# The Debye temperature of crystals of three elements and the search for a target value

The task is to find, among 14 crystals of three elements, a crystal with a Debye temperature of 342 K within 10 K. We calculate one candidate after another with PET-OMat-S, using UPET. For every candidate, the mean atomic mass is already known. The table shows these values.

```json
[
  {"candidate": "VRuSi", "structure": "P-62m", "mean atomic mass (u)": 60.0},
  {"candidate": "HfNb3N4", "structure": "C2/c", "mean atomic mass (u)": 64.2},
  {"candidate": "ZrHfN2", "structure": "P2/m", "mean atomic mass (u)": 74.4},
  {"candidate": "Co3RuSi8", "structure": "R-3m", "mean atomic mass (u)": 41.9},
  {"candidate": "CuAg2Ru", "structure": "P3m1", "mean atomic mass (u)": 95.1},
  {"candidate": "Hf2CrN3", "structure": "I4/mmm", "mean atomic mass (u)": 75.2},
  {"candidate": "Fe4Co3Ni", "structure": "I4/mmm", "mean atomic mass (u)": 57.4},
  {"candidate": "FeNi6Pt", "structure": "Cmcm", "mean atomic mass (u)": 75.4},
  {"candidate": "Cr2AlN", "structure": "P6_3/mmc", "mean atomic mass (u)": 36.2},
  {"candidate": "HfCoNi", "structure": "Imma", "mean atomic mass (u)": 98.7},
  {"candidate": "MgAgSb", "structure": "P4/nmm", "mean atomic mass (u)": 84.6},
  {"candidate": "ZrW2N3", "structure": "P-3m1", "mean atomic mass (u)": 83.5},
  {"candidate": "Al2NiCu", "structure": "P4/mmm", "mean atomic mass (u)": 44.1},
  {"candidate": "Zn6Se5S", "structure": "P31m", "mean atomic mass (u)": 68.3}
]
```

For crystals of three elements, earlier results link a higher mean atomic mass to a lower Debye temperature in most cases, and this guides the choice. The first candidate is Cr2AlN, and its Debye temperature is 519 K. Since the last value is too high, the next candidate is HfNb3N4, with a higher mean atomic mass of 64.2 u. We obtain 610 K. The result for HfNb3N4 moves away from the target, against the rule of thumb, so the mean atomic mass is not all that counts. We continue the search. Because the result is too high, we move to a higher mean atomic mass and choose HfCoNi (98.7 u). Its result is 344 K. The result falls within the tolerance, so this is the crystal the search is after.